# Finding the share of Ti replaced by Sc that gives TiB2 (P6/mmm) a chosen volume per atom

The task: find the share of Ti replaced by Sc at which TiB2 (P6/mmm) has a volume per atom of 9.790 Å³, give or take 0.070 Å³. Calculations with PET-OMAD-S, run in UPET, will answer it. In this tutorial, the only settings we can run are 0, 33.3, 66.7 and 100 %.

As a first run, we take 66.7 %. This gives 9.306 Å³. The value is too low. To learn which way to move, we need a second point, so we run at 0 % and get 8.374 Å³.

This step went in the wrong direction. Turning around, we run at 100 % and get 9.828 Å³. At 100 % the result of 9.828 Å³ meets the target, and the search ends after three runs.